**Searching among crystals of space group P6_3/mmc for a given formation energy**

Which of 11 crystals of space group P6_3/mmc has a formation energy of −0.83 eV/atom, give or take 0.10 eV/atom? To answer this, we calculate the formation energy of one candidate after another, using optB88-vdW in SIESTA 5.4.2.

We can use the mean atomic mass, which is already known for all candidates, and which the table below lists.

\begin{tabular}{lr}
\hline
candidate & mean atomic mass (u) \\
\hline
InNi2 & 77.40 \\
ScAuO2 & 68.48 \\
SrO & 51.81 \\
VRu3 & 88.54 \\
Zr2GaC & 66.05 \\
RbZnCl3 & 51.44 \\
Hf2GaC & 109.68 \\
LiScO2 & 20.97 \\
YAlO3 & 32.78 \\
BN & 12.41 \\
InCu2 & 80.64 \\
\hline
\end{tabular}

Among crystals of space group P6_3/mmc, earlier results show that the formation energy is mostly higher when the mean atomic mass is higher, which gives us a sensible order in which to test the candidates. Our first choice is SrO. Its formation energy is −3.13 eV/atom. Since we are below the target, the next candidate should have a higher mean atomic mass. We choose Hf2GaC, whose mean atomic mass is 109.68 u, and get −0.84 eV/atom. This is close enough: Hf2GaC gives −0.84 eV/atom, which meets the target of −0.83 eV/atom. In all, we needed two runs.